The aim is to find the biaxial strain in the (001) plane at which SrRuO3 (I4/mcm) has a volume per atom of 12.842 Å³ within 0.020 Å³, using CHGNet 0.3.0 calculations in the chgnet package. Runs are available only at -1.5, 0, +1.5 and +3 %.

A first calculation at 0 % yields 12.545 Å³.
The result so far is too low. Since stretching a crystal usually gives it more volume, the next run uses +1.5 %, which gives 12.734 Å³.
From the last two runs, a straight line places the target at roughly +2.4 %, so the nearest available setting, +3 %, is run next and gives 12.835 Å³.
This meets the target of 12.842 Å³ within the allowed deviation. No further runs are needed.